# Finding the pressure that gives Pt (fcc) a target density

At which pressure does the density of Pt (fcc) reach 21.33 g/cm³, within 0.04 g/cm³? You answer this with r2SCAN calculations in VASP. You can run the calculation only at 0, 2.5, 5 and 10 GPa.

The first run, at 0 GPa, gives 21.13 g/cm³. So far the result is too low. We know that pressure raises the density. This tells us which side to search, and the next run uses 5 GPa, which gives 21.50 g/cm³. From a linear estimate, the target lies at about 2.7 GPa. You run the nearest setting, 2.5 GPa, which gives 21.32 g/cm³. This lies within the tolerance, so the search stops.

The table below lists every run described above, in the order in which they were made.

```
pressure (GPa)	density (g/cm³)
0	21.13
5	21.50
2.5	21.32
```